Finding the pressure at which Al3Ga5As8 (Cm) reaches a target density

The aim of this numerical experiment is to find the pressure at which the density of Al3Ga5As8 (Cm) reaches 5.10 g/cm³, within 0.02 g/cm³, using r2SCAN calculations in GPAW 26.7.0. Within the present set of calculations, the setting can take only the values 0, 2, 4 and 8 GPa, and values in between are not accessible.

The first run, at 0 GPa, gives 4.66 g/cm³. As the current result is too low and pressure raises the density, the search continues on the side this indicates, with 2 GPa. That run gives 4.78 g/cm³. The linear estimate from the last two runs places the target at roughly 7.3 GPa, so the next run is made at 8 GPa, the nearest setting available. It gives 5.09 g/cm³. Since this falls inside the tolerance, the search ends, after three runs in total.